### Choosing the thickness of a film with (100) faces for a target minimum direct gap in SnO2 (rutile)

We want to know at what thickness of a film with (100) faces the minimum direct gap of SnO2 (rutile) comes to 2.16 eV, give or take 0.02 eV. To find out, we run r2SCAN in VASP 6.6.1. The crystal structures had been relaxed with PBE before these calculations. The settings we are able to run are 4.8, 7.2, 9.7 and 12.1 Å, and no others.

The first run, at 12.1 Å, gives 1.91 eV.

The first run used the setting at one end of the range, and its result was too low. That leaves only the settings on one side, so the next run uses 7.2 Å, which gives 2.16 eV.

The result lies within the tolerance, which completes the search.